### BiCl3 (single layer): finding the biaxial strain in its plane for a given electron affinity

Search for the biaxial strain in its plane that brings the electron affinity of BiCl3 (single layer) to 3.926 eV, within 0.010 eV. The values are calculated with HSE06@PBE in GPAW 26.7.0. The geometries come from an earlier relaxation with PBEsol. The calculations can be done at -2.4, -1.2, 0, +1.2 and +2.4 % and at no other setting.

The first run is at 0 %. It gives 3.994 eV. This is too high. One run does not show the direction. A second run at -1.2 % gives 3.926 eV. At -1.2 % the value is 3.926 eV. The target is met after two runs.